The question here is which of 12 crystals of space group Pm has an effective electron mass of 0.494 mₑ, within 0.020 mₑ. The effective electron mass is calculated with PBE+D3(BJ) in GPAW 26.7.0, one candidate at a time.

Earlier calculations give the minimum direct gap for every candidate, as follows:

\begin{tabular}{lr}
\hline
candidate & minimum direct gap (eV) \\
\hline
LaVAs2Cl2 & 0.66 \\
Mo4TeSeS6 & 1.09 \\
Ga3InSe2S2 & 0.99 \\
Bi2SeS2 & 0.46 \\
MgCdSn2O4 & 1.18 \\
ZrHf3Se2S6 & 0.66 \\
HfSn3Se4S4 & 0.77 \\
SbAsF6 & 5.06 \\
GaIn3Se3S & 0.40 \\
Bi3SbTe3Se3 & 0.33 \\
Ga2In6Se5S3 & 0.56 \\
ZrHfSeS5 & 0.92 \\
\hline
\end{tabular}

Among crystals of space group Pm, a larger minimum direct gap has mostly gone with a larger effective electron mass in earlier results. That helped decide which candidate to try.

The first calculation, for Mo4TeSeS6, gave 0.732 mₑ. Since the result is above the target, I moved to a smaller minimum direct gap and took Bi3SbTe3Se3 (0.33 eV), which gave 0.114 mₑ. Drawing a straight line through the last two results, the target should lie near a minimum direct gap of 0.80 eV. The closest remaining candidate is HfSn3Se4S4 (0.77 eV), which gave 0.485 mₑ. That matches the target of 0.494 mₑ within the tolerance, so this is the crystal I was looking for. It took three runs to find it.